At which biaxial strain in the (0001) plane does the mean nearest-neighbour distance of HfMoN2 (P3m1) come to 2.194 Å, within 0.001 Å? Calculations with PBEsol in VASP 6.6.1 are used to answer this. The available settings were limited to -2.4, -1.6, -0.8 and 0 %.

The first run, at -0.8 %, gives 2.202 Å.

So far the result is too high, and because stretching a crystal usually moves its atoms apart, the search moves to -1.6 %. There the calculation gives 2.194 Å. With this value inside the tolerance, the search stops after two runs.